The task is to determine the thickness of a film with (001) faces that brings the mean nearest-neighbour distance of CaSi (Cmcm) to 2.653 Å ± 0.004 Å, by calculations with PBEsol in Quantum ESPRESSO. Only the settings 3.9, 5.8, 7.7 and 9.7 Å can be computed.

A first calculation at 5.8 Å yields 2.720 Å. A second point is needed, as the first is too high and says nothing about the trend. At 9.7 Å the value is 2.725 Å. That step moved away from the target, so the search turns to 3.9 Å, on the opposite side. The result is 2.650 Å. The search ends here, after three runs. The result is within the tolerance.